At which pressure does the volume per atom of Ca3PbO (Pm-3m) come to 22.557 Å³, within 0.080 Å³? We answer this with PBE calculations in VASP. The available settings are limited to 0, 1, 2 and 3 GPa.

We start at 2 GPa and obtain 22.383 Å³. It is known that pressure lowers the volume per atom. With the value too low, the next setting is 1 GPa, and it gives 22.777 Å³. Neither 1 GPa nor 2 GPa, adjacent among the available settings, comes within tolerance of the target, although 22.557 Å³ lies between their results. The nearer one is 2 GPa (22.383 Å³). Interpolating linearly, the target would be reached at about 1.6 GPa.